The target is a minimum direct gap of 0.335 eV for Mg2Zn3Cd2O7 (R3m), with an accepted deviation of 0.008 eV. The required biaxial strain in the (0001) plane is found from a series of BLYP+D3 calculations in SIESTA. Calculations can be performed only at -1.2, 0, +1.2 and +2.4 %.

The search is started at 0 %, where 0.230 eV is found. With the value too low and the direction unknown, the next run is placed at +1.2 %, where 0.285 eV is found. A straight line through the last two runs reaches the target at about +2.3 %. The nearest available setting, +2.4 %, is used next and gives 0.332 eV. The target is thereby met within the tolerance, so no further runs are made.